To find out which strain along [100] under uniaxial stress brought the density of states near the Fermi level of ZnNi (P4/mmm) to 0.377 states/eV per atom (within 0.007 states/eV per atom), I did a series of calculations in SIESTA with PBEsol. I was limited to runs at -3, -1.5, 0, +1.5 and +3 %, so no intermediate settings were tried.

My first run was at 0 %. It gave 0.321 states/eV per atom.

The result fell short of the target, and I did not yet know which way to go, so I ran +3 % next to find out. It gave 0.431 states/eV per atom.

From a linear estimate based on the last two runs, the target lay at about +1.5 %. I used +1.5 %, the nearest setting available, and got 0.374 states/eV per atom.

Since that was close enough to 0.377 states/eV per atom, no further runs were needed.